### Solution: choosing the biaxial strain in the (0001) plane that gives Au5Sb (R32) its wanted mean nearest-neighbour distance

Problem: at which biaxial strain in the (0001) plane does the mean nearest-neighbour distance of Au5Sb (R32) reach 2.8844 Å, within 0.0020 Å? Calculations with PBEsol in CP2K 2026.2 answer this. At settings other than -1.6, -0.8, 0, +0.8 and +1.6 %, no runs are possible.

The first run, at +0.8 %, gives 2.8729 Å. One run cannot tell which way raises the value, so the next is at 0 %. It gives 2.8838 Å. Since this lies within the tolerance of the target value, no further runs are needed.